**The minimum direct gap of Al5BN6 (R3) as a function of biaxial strain in the (0001) plane**

At what biaxial strain in the (0001) plane does the minimum direct gap of Al5BN6 (R3) reach 4.197 eV within 0.020 eV? Runs with PBEsol in VASP settle this. Calculations are available only at -0.5, 0, +0.5 and +1 %, so the answer must be chosen from these settings.

At 0 %, the starting point, the result is 4.325 eV.

The result lies above the target, but one run cannot tell which way the setting should move. A run at +1 % gives 4.143 eV.

From a linear estimate based on the last two runs, the target should lie near +0.70 %. The run at +0.5 %, the nearest available setting, gives 4.234 eV.

With 4.197 eV lying between the results for the adjacent settings +0.5 % and +1 %, and neither result within the tolerance, no setting qualifies. The result for +0.5 %, 4.234 eV, is the closest. Linear interpolation suggests about +0.70 % as the setting that would reach the target.